The question was at which pressure the lattice parameter a of GaNiCuPd (F-43m) comes to 5.94 Å, within 0.01 Å. I answered it by calculations with PBE in VASP. As it stands, we can compute results at 0, 2.5, 5 and 10 GPa and at no other settings.

A first run at 10 GPa gave a value of 5.83 Å. It is known that pressure usually shortens the lattice parameters. As the value was too low, the next run used 5 GPa, and the result was 5.88 Å.

Drawing a straight line through the last two results, one arrives at about -1.0 GPa. The closest setting available is 0 GPa, and it gave 5.94 Å. With this result the target is met within the tolerance, after three runs.